Among 12 crystals with the half-Heusler structure, one with a linear thermal expansion coefficient at 300 K of 28.55 ×10⁻⁶/K, within 0.90 ×10⁻⁶/K, is to be found. Candidates are calculated one by one with PBEsol in Quantum ESPRESSO. For each candidate, the shear modulus is available from earlier calculations, as listed here.

| candidate | shear modulus (GPa) |
|---|---|
| HfPtSi | 70.26 |
| NaLiS | 13.38 |
| TaNiSi | 79.20 |
| ZrPtSi | 67.88 |
| MgPdSb | 32.63 |
| KNaSe | 7.90 |
| TiIrSb | 67.03 |
| TiPtSi | 74.01 |
| ScNiSb | 73.17 |
| NaAlGe | 33.59 |
| LiMgP | 43.23 |
| LiInSn | 23.35 |

Earlier calculations on crystals with the half-Heusler structure show that the linear thermal expansion coefficient at 300 K mostly decreases as the shear modulus increases. This rule, which we apply only to crystals with the half-Heusler structure, guides the choice.

1. For the first candidate, TaNiSi, we obtain a linear thermal expansion coefficient at 300 K of 6.84 ×10⁻⁶/K.
2. This is too low, so we turn to a crystal with a lower shear modulus: NaLiS, with 13.38 GPa. It gives 28.47 ×10⁻⁶/K.

We have found the crystal we were looking for, which ends the search.